Looking through crystals of space group R3m that contain nitrogen for a given bulk modulus

We're looking among 15 crystals of space group R3m that contain nitrogen for one with a bulk modulus of 78 GPa, give or take 9 GPa. Each candidate is calculated with MACE-MPA-0 in MACE, one after the other.

The table below lists the formation energy for every candidate, taken from earlier calculations.

```json
[
  {"candidate": "Ni3Sn2IN", "formation energy (eV/atom)": 0.037},
  {"candidate": "In5As2P2N", "formation energy (eV/atom)": -0.073},
  {"candidate": "Sc3AlGaN5", "formation energy (eV/atom)": -1.405},
  {"candidate": "HfMoCN", "formation energy (eV/atom)": -0.815},
  {"candidate": "Y2Sc2AlN5", "formation energy (eV/atom)": -1.606},
  {"candidate": "ZrMoCN", "formation energy (eV/atom)": -0.746},
  {"candidate": "Ga2In2Sb3N", "formation energy (eV/atom)": 0.053},
  {"candidate": "TiMoCN", "formation energy (eV/atom)": -0.780},
  {"candidate": "Zr2Hf2C3N", "formation energy (eV/atom)": -1.194},
  {"candidate": "AlGaIn5N7", "formation energy (eV/atom)": -0.171},
  {"candidate": "GaInAsN", "formation energy (eV/atom)": -0.100},
  {"candidate": "Hf3TiC3N", "formation energy (eV/atom)": -1.207},
  {"candidate": "Al4As2PN", "formation energy (eV/atom)": -0.499},
  {"candidate": "Ga7BiAs3N3", "formation energy (eV/atom)": -0.077},
  {"candidate": "Al5AsP3N", "formation energy (eV/atom)": -0.577}
]
```

Earlier results for crystals of space group R3m that contain nitrogen show that those with a higher formation energy mostly have a lower bulk modulus. That gives us a way to choose the next candidate. We start with Ga2In2Sb3N, and its bulk modulus comes out at 50 GPa. The value is below the target, so we move to GaInAsN, with its lower formation energy of -0.100 eV/atom. It gives 73 GPa. That meets the target of 78 GPa within the tolerance, so this crystal is the answer. The search took two runs.